We search 13 films that contain sulfur for one with an electron affinity of 3.75 eV, give or take 0.09 eV, running PBEsol in GPAW 26.7.0 for one candidate at a time.

Earlier calculations supply the band gap of the candidates. They appear in the following table.

| candidate | crystal structure | film | band gap (eV) |
|---|---|---|---|
| SrS(001) | rock salt | 17.9 Å | 2.33 |
| KBiS2(11-20) | R-3m | 12.3 Å | 1.75 |
| RbAuS(100) | – | 10 Å, Au at the surface | 1.86 |
| PbS(001) | rock salt | 14.8 Å | 0.63 |
| Os3Se4S2(001) | – | 9 Å, S at the surface | 0.25 |
| ZnCu2GeSe2S2(010) | Pmn2_1 | 13.2 Å | 0.60 |
| Hg3Te2S(11-20) | P3m1 | 6.7 Å | 0.79 |
| GaInSeS(100) | Pmn2_1 | 3.9 Å | 1.10 |
| Zn3BeSeS3(11-20) | P3m1 | 9.4 Å | 2.49 |
| Ca6Pb4S5F10(11-20) | – | 10 Å, Pb at the surface | 2.24 |
| BiSbTe2S(010) | Cm | 4.2 Å | 1.20 |
| Zn2HgSeS2(100) | Imm2 | 7.9 Å | 1.54 |
| Na3AsS4(001) | I-43m | 17.5 Å | 1.54 |

For films that contain sulfur, earlier results link a larger band gap to a smaller electron affinity in most cases. That guides which candidate comes next.

The calculation for GaInSeS(100), our first pick, gives 4.50 eV.

We need a lower value and turn to KBiS2(11-20), with a larger band gap of 1.75 eV. It returns 2.71 eV.

The result lies below the target. Next is BiSbTe2S(010), whose band gap is smaller (1.20 eV), and it yields 3.69 eV.

That matches 3.75 eV, and the search ends with this crystal after three runs.